Screening crystals of four elements for a target minimum direct gap

To find which of 12 crystals of four elements reaches a minimum direct gap of 4.258 eV (within 0.100 eV), candidates were run one by one with GLLB-SC in GPAW 26.7.0. The crystal structures had been relaxed with PBE before these calculations. Listed below is the mean atomic mass of each candidate, known in advance.

```
candidate,structure,mean atomic mass (u)
ZrHfTi2O8,P-1,41.12
BeCd2Se2S,Imm2,70.64
Ge5Te3SeS,Cm,85.70
Sr2ZrTiO6,I4/m,41.03
ZnCdPb6Se8,P2/m,128.30
Al2GaAs2P,Imm2,50.75
Cd4Te2SeS,Pm,101.98
AlGaIn2O6,R3,42.23
AlGa2As2P,Imm2,57.87
AuSn2PO6,Pmm2,56.14
KSbN2O8,R-3,26.41
AlInAsP,P3m1,61.92
```

Within crystals of four elements, the mean atomic mass and the minimum direct gap have tended to move in opposite directions: those with a higher mean atomic mass mostly have a smaller minimum direct gap. This informs the choice.

The first candidate is Sr2ZrTiO6, and its minimum direct gap comes out as 4.959 eV. The value is above target. A higher mean atomic mass should help, so AuSn2PO6 (mean atomic mass 56.14 u) was run next and gives 1.545 eV. Drawing a straight line through the last two points places the target near a mean atomic mass of 44.13 u. AlGaIn2O6 (42.23 u) is nearest among those left and gives 4.038 eV. A straight line through the last two results puts the target at a mean atomic mass of about 41.00 u. Of the remaining candidates, ZrHfTi2O8 comes nearest (41.12 u), and it gives 4.196 eV. This is the crystal the search was looking for, so it ends here.